We want the transverse strain of ScInN2 (Pna2_1) at 0.987 %, within 0.100 %. Calculations with PBEsol in Quantum ESPRESSO 7.5 tell us which strain along [100] under uniaxial stress achieves this. Runs are available at -2.4, -1.2, +1.2 and +2.4 % and at no other setting, so the answer must be one of these.

We start with −1.2 % and obtain 0.479 %.

The last value is too low, and a crystal that is stretched in one direction usually shrinks across it. So we step to −2.4 %, where the calculation returns 0.947 %. With this value inside the tolerance, the search is complete after two runs.